Which of 11 crystals of space group P3m1 that contain sulfur has a band gap of 0.391 eV, within 0.060 eV? We calculate the band gap one candidate at a time with PBE in GPAW 26.7.0 with local orbitals. The mean atomic mass is known beforehand for every candidate, as the table shows.

| candidate | mean atomic mass (u) |
|---|---|
| ZrHfSnS6 | 64.53 |
| SnPb2SeS2 | 112.70 |
| Cu4Te2SeS | 77.55 |
| MgZn5Cd2S8 | 52.03 |
| GaCuSeS | 61.08 |
| Mg4Te2SeS | 57.93 |
| Zn4Te2SeS | 78.47 |
| MgZnCdS3 | 49.71 |
| Hg4Te2SeS | 146.07 |
| MgZnSeS | 50.18 |
| MgCdSeS | 61.94 |

Earlier results for crystals of space group P3m1 that contain sulfur show that those with a higher mean atomic mass mostly have a smaller band gap. We use this to guide the choice. First we compute MgZnSeS and find a band gap of 1.610 eV. Since the value is too high, we choose SnPb2SeS2, with a higher mean atomic mass of 112.70 u, and obtain 0.230 eV. That is too low, so we take a crystal with a lower mean atomic mass: Zn4Te2SeS, with 78.47 u. It gives 0.408 eV. This meets the target 0.391 eV, so this crystal is the one we look for. The search ends after three runs.